Adjusting biaxial strain in the (0001) plane to reach a chosen density in Fe5CuSe6 (R-3)

Goal: a density of 6.97 g/cm³ (tolerance 0.01 g/cm³) for Fe5CuSe6 (R-3), by adjusting the biaxial strain in the (0001) plane. Method: PBE in GPAW 26.7.0. I can only run calculations at the following settings: 0, +0.5, +1 and +1.5 %.

At 0 %, the first result was 7.02 g/cm³. At this point the result is too high. I know that stretching a crystal usually lowers its density, so the next setting to try is +0.5 %. It gave 6.97 g/cm³. The result lies within the tolerance of the target, so no further runs are needed.